# Finding a crystal with a given density of states near the Fermi level among crystals that contain nitrogen

Calculations with LDA in CP2K were run on 13 crystals that contain nitrogen, one at a time, to find one whose density of states near the Fermi level reached 0.190 states/eV per atom within 0.020 states/eV per atom. Geometry: relaxed with rev-vdW-DF2 prior to the calculations recorded here. Listed below is the mean atomic mass of each candidate, known in advance.

\begin{tabular}{lr}
\hline
candidate & mean atomic mass (u) \\
\hline
YAl2BN4 (P3m1) & 26.21 \\
YAlB2N4 (P-6m2) & 24.19 \\
ScB2N3 (Fmm2) & 18.10 \\
VMnBr2N2 (P-6m2) & 48.95 \\
GaBSb2N4 (Pmm2) & 47.51 \\
NiPb2N2 (I4/mmm) & 100.22 \\
InB3N4 (P-6m2) & 25.41 \\
ScB3N4 (Pmm2) & 16.68 \\
BSbN2 (Pmmn) & 40.15 \\
BSbN2 (C2/m) & 40.15 \\
B3SbN4 (Pmm2) & 26.28 \\
ScBN2 (Amm2) & 20.95 \\
CrPb2N2 (I4/mmm) & 98.88 \\
\hline
\end{tabular}

Earlier results for crystals that contain nitrogen showed that those with a higher mean atomic mass mostly had a higher density of states near the Fermi level. This guided the choice of candidates. Run 1 was on ScB2N3. The density of states near the Fermi level came to 0.256 states/eV per atom. Since the value was too high, the next candidate needed a lower mean atomic mass. ScB3N4, at 16.68 u, was run and gave 0.180 states/eV per atom. That matched the target of 0.190 states/eV per atom within the tolerance, and the search among crystals stopped here.